We want a band gap of 1.045 eV for SiGe2 (C2/c), within 0.020 eV. The setting to change is the thickness of a hydrogen-capped film with (001) faces. All runs are r2SCAN calculations in VASP. The choice is limited to 6.5, 9.7, 12.9 and 16.2 Å. A run at a setting in between is not possible.

We begin with 9.7 Å and obtain 1.229 eV. We are above the target. To find the direction, we also run at 16.2 Å. This gives 1.048 eV. This is close enough to 1.045 eV. The search ends after two runs.